# Dependence of the mean nearest-neighbour distance of MgZnCdO3 (Imm2) on thickness of a film with (100) faces

At which thickness of a film with (100) faces does the mean nearest-neighbour distance of MgZnCdO3 (Imm2) come to 1.9559 Å, within 0.0008 Å? The question is addressed by calculations with PBEsol, carried out in VASP 6.6.1. Runs can be carried out at 5, 6.7, 8.3 and 10 Å, and at no other settings.

Starting at 5 Å, the calculation returns 1.9541 Å. Because the opening run at the extreme end of the range already produced a value below the target, the search could move in one direction only. At 6.7 Å the result was 1.9562 Å. This lies within the tolerance, and the search ends.